So for WMoS4 (P-6m2), we're looking for the biaxial strain in the (0001) plane where the effective hole mass comes out at 0.62 mₑ, within 0.01 mₑ. The runs are LDA (VWN), done in FLEUR. The structures weren't relaxed with the same method. That was done beforehand with PBE+D3(BJ). We can't pick any setting we like. We can run at -2.4, -1.2, 0, +1.2 and +2.4 %, and only there.

The first run is at 0 %, and it gives 0.67 mₑ.

The value is too high. To see which way it moves, we need a second run. At +1.2 % it's 0.62 mₑ. That is within the tolerance. We stop here.